### Biaxial strain in the (0001) plane required for a given density of MnO (R-3m)

The question is which biaxial strain in the (0001) plane brings the density of MnO (R-3m) to 5.84 g/cm³, within 0.01 g/cm³. It is answered by PBEsol calculations carried out with VASP. Runs are available at -3.6, -2.4, -1.2 and 0 % and at no intermediate or further settings.

The first run, at 0 %, gives 5.66 g/cm³. So far the result is too low. From physics, stretching a crystal usually lowers its density. Accordingly, −2.4 % was run next, and it gave 5.78 g/cm³. A linear estimate based on the last two runs gives −3.6 %. This is rounded to the nearest available setting, −3.6 %, which gives 5.84 g/cm³. This meets the target within the tolerance. The search stops here, with three runs made in total.